Finding the strain along [110] under uniaxial stress that gives ZrHfN2 (P4/mmm) its target volume per atom

At which strain along [110] under uniaxial stress does the volume per atom of ZrHfN2 (P4/mmm) come to 12.278 Å³, within 0.006 Å³? We answer this with BLYP runs in SIESTA 5.4.2. The only settings we can calculate are -1.5, -1, -0.5 and 0 %.

The run at 0 % gives 12.394 Å³. We know that stretching a crystal usually gives it more volume. With the value too high, the next setting is -1 %, and it returns 12.316 Å³. The linear estimate from the last two runs points to -1.49 %. We run at -1.5 %, the closest setting we have, and get 12.277 Å³. This is within the tolerance, so the search stops here.